# Maximum zone-centre phonon frequency without LO shift of TaSe2 (single layer) as a function of biaxial strain in its plane

The aim is to find the biaxial strain in its plane at which TaSe2 (single layer) has a maximum zone-centre phonon frequency without LO shift of 271.3 cm⁻¹ within 1.0 cm⁻¹, using PBEsol calculations in GPAW. Runs are available only at -2, -1, 0, +1 and +2 %.

At 0 %, the starting point, the result is 260.2 cm⁻¹. Below target. A second point at -1 % is needed to see the direction and gives 265.6 cm⁻¹. A linear estimate from the last two runs puts the target near -2.1 %. The closest setting available is -2 %, and it yields 270.8 cm⁻¹. This meets the target of 271.3 cm⁻¹ within the allowed deviation. No further runs are needed.